**Finding the biaxial strain in the (001) plane at which CaF2 (fluorite) reaches a target density**

The task is to tune the biaxial strain in the (001) plane for CaF2 (fluorite) until its density is 3.198 g/cm³, give or take 0.009 g/cm³. Each run is a PET-OMat-S calculation in UPET. Only -3, -2, -1 and 0 % can be used as settings.

First run: -3 %. Result: 3.228 g/cm³. The value so far is too high. Since stretching a crystal usually lowers its density, the next setting is -1 %. It gives 3.134 g/cm³. From the last two runs, a linear estimate gives about -2.4 %. The closest setting we can use is -2 %. This gives 3.181 g/cm³. We stop here with no setting found. The results for -3 % and -2 % lie on either side of 3.198 g/cm³, and no setting lies between them. Both miss the tolerance. The closest result is 3.181 g/cm³, from -2 %. The target would be reached at about -2.4 % on a straight line.